In this exercise we ask at which biaxial strain in the (001) plane the density of WO3 (P4/ncc) reaches 7.4 g/cm³, within 0.1 g/cm³. We answer the question with HISS calculations in the unnamed code. For this task, the runs have been set up at -2, -1, 0 and +2 % and at no other settings.

The first calculation, at 0 %, yields 7.1 g/cm³.

Since the value is too low and stretching a crystal usually lowers its density, there is no need to test settings on the other side. The next run, at -2 %, produces 7.4 g/cm³. This meets the target of 7.4 g/cm³ within the tolerance, and the search is complete.